This search concerned the biaxial strain in the (001) plane needed for Ba2LaNbO6 (C2/m) to reach a volume per atom of 15.934 Å³, within 0.030 Å³. The volume per atom was calculated with PET-OMAD-S, using UPET 0.3.1. Only the settings -3.6, -2.4, -1.2 and 0 % were available for the runs.

The search began at −2.4 %, which gave 15.747 Å³. Because stretching a crystal usually gives it more volume, and the value obtained so far was too low, the appropriate next setting was 0 %. It gave 16.084 Å³. A straight line through the last two runs reached the target at about −1.1 %. The nearest available setting was −1.2 %, which gave 15.923 Å³. The search was therefore finished, having reached 15.934 Å³ within the tolerance.